# Finding the share of Sb replaced by As that gives InSb (zinc blende) a chosen mean nearest-neighbour distance

The task is to find the share of Sb replaced by As at which InSb (zinc blende) has a mean nearest-neighbour distance of 2.73 Å, to within 0.01 Å. The calculations use CHGNet 0.3.0 in the chgnet package. Only the following settings are available for runs: 0, 25, 50, 75 and 100 %.

The run at 100 % comes first and gives 2.68 Å.

An initial calculation at the limit of the range gave a value below the target. Only settings in one direction are therefore left, and 50 % follows with 2.73 Å. That is within the tolerance, and the search is complete.